### WMo2Si6 (C222) and the strain along [010] under uniaxial stress needed for a target density

At which strain along [010] under uniaxial stress does the density of WMo2Si6 (C222) reach 7.71 g/cm³, within 0.01 g/cm³? Calculations with PBEsol in VASP answer this. We can compute the crystal only at -4.5, -3, -1.5 and 0 %.

The first run, at 0 %, gives 7.57 g/cm³.
The value so far is too low. Since stretching a crystal usually lowers its density, the next run moves to -3 %, which gives 7.71 g/cm³.
That meets the target of 7.71 g/cm³ within the tolerance, so no further runs are needed.